For Al3AsPN (Imm2), the uniaxial stress depends on the strain along [010] under uniaxial stress. The search seeks a uniaxial stress of 1.47 GPa, within 0.20 GPa. The calculations use VASP with r2SCAN. Runs can be made at -1, -0.5, +0.5 and +1 % only.

A first calculation at −1 % yields −1.63 GPa. So far the value was too low. The search moved to +0.5 % because more stretching needs more tensile stress. This run gave 0.77 GPa. A linear estimate from the last two runs puts the target near +0.94 %. The closest setting is +1 %, which gives 1.53 GPa. This is close enough to the target. The search took three runs in all.